### The share of Si replaced by Ti at which SiO2 (rutile) reaches a given maximum zone-centre vibration frequency

The question here is what share of Si replaced by Ti brings the maximum zone-centre vibration frequency of SiO2 (rutile) to 851.89 cm⁻¹, within 7.00 cm⁻¹. Runs with PBE in VASP are used to find it. Within this data set, results can only be looked up at 0, 25, 50, 75 and 100 %.

At 75 %, the first calculation gives 800.88 cm⁻¹. The value is below the target, and a single run does not show the direction to take. A second run at 50 % gives 848.67 cm⁻¹. That lies close enough to the target of 851.89 cm⁻¹, so no further runs are needed.